Using PET-OMat-S in UPET, we calculate the Debye temperature of 9 crystals of three elements one after the other until one reaches 304.86 K within 10.00 K.

The following table gives, for every candidate, the mean nearest-neighbour distance known from earlier calculations.

| candidate | structure | mean nearest-neighbour distance (Å) |
|---|---|---|
| FeCo2Cu | P4/mmm | 2.5095 |
| AlNiCu3 | R3m | 2.5288 |
| NbMnBi2 | P-3m1 | 2.8625 |
| Zn2HgTe3 | I-4m2 | 2.7180 |
| FeCo2Ni | C2/m | 2.4841 |
| Al3As2P | Cmc2_1 | 2.4159 |
| Nb2AlN | P6_3/mmc | 2.3684 |
| Mn2Fe5Co3 | P4/mmm | 2.4484 |
| HfFePd6 | P4/mmm | 2.7631 |

The choice of the next candidate follows a trend seen in earlier results for crystals of three elements: a larger mean nearest-neighbour distance mostly comes with a lower Debye temperature.

We begin with FeCo2Cu, which gives 439.95 K.

The value lies above the target. We therefore choose Zn2HgTe3, with a larger mean nearest-neighbour distance of 2.7180 Å, and obtain 180.59 K.

Since the result falls short of the target, the next candidate has a smaller mean nearest-neighbour distance. We take AlNiCu3 (2.5288 Å) and find 380.72 K.

This search does not reach its target of 304.86 K. After three runs, the results and the guiding rule confine the mean nearest-neighbour distance of the wanted crystal to values between 2.5288 Å and 2.7180 Å, a range that no untried candidate occupies. The value nearest to it is 380.72 K, obtained for AlNiCu3.